Which of 15 crystals that contain silver has a mean nearest-neighbour distance of 2.48 Å, within 0.03 Å? The mean nearest-neighbour distance is calculated with PET-OMat-S in UPET 0.3.1, one candidate at a time.

The following table lists the known mean atomic mass of each candidate:

```
candidate      structure  mean atomic mass (u)
Ag2Ir3Ru5           Cmmm                 129.8
CuAgN           P6_3/mmc                  61.8
Al4NiCu2Ag          Pmmm                  50.2
CdNi2Ag2Ge         P-6m2                  86.4
Mn2NiAg           P4/mmm                  69.1
LaGa2Ag3O6          C2/m                  58.2
LaAgO2             P-6m2                  69.7
InAgS2              P3m1                  71.7
NiAgSn8             C222                 111.6
GaAgO2             I-42d                  52.4
Ag2As2Te2SeS3         Cm                  79.6
AlGa7Ag4            Amm2                  78.9
CoAgPdSn              Pm                  98.0
CuAg2Rh             Cmmm                  95.5
Cs2AgSbBr6         Fm-3m                  97.5
```

Among crystals that contain silver, a higher mean atomic mass usually goes with a larger mean nearest-neighbour distance. The search uses this as a guide.

The search opens with GaAgO2. Its mean nearest-neighbour distance is 2.01 Å. This is below the target. A candidate with a higher mean atomic mass should help, and CuAg2Rh has one, at 95.5 u. Its result is 2.75 Å. A linear estimate from the last two results points to a mean atomic mass near 79.8 u. The closest remaining candidate is Ag2As2Te2SeS3, with 79.6 u. Its result is 2.46 Å. It lies within the tolerance, so this is the crystal that was sought. The search took three runs.